Among 11 crystals of space group R-3m that contain fluorine, we look for one with a band gap of 3.221 eV, within 0.300 eV. We calculate candidates one by one with GLLB-SC in GPAW 26.7.0. All structures here are relaxed beforehand with PBE.

We already know the mean atomic mass of every candidate, as the table shows.

| candidate | mean atomic mass (u) |
|---|---|
| KNaF2 | 25 |
| PtPbF6 | 65 |
| CsNaF2 | 48 |
| RbNaF2 | 37 |
| NaScF4 | 24 |
| NaLiP2F12 | 20 |
| BaCaCl2F2 | 48 |
| Ca2PF | 33 |
| SrPbF4 | 62 |
| NaLiSb2F12 | 31 |
| CaCdF4 | 38 |

Earlier results on crystals of space group R-3m that contain fluorine point to a trend: where the mean atomic mass is higher, the band gap is mostly smaller. This trend guides the choice.

For RbNaF2, our first candidate, the band gap is 11.480 eV.

We need a lower value, so we choose PtPbF6, with a higher mean atomic mass of 65 u. Its result is 3.312 eV.

This is the crystal we are looking for, so the search stops here.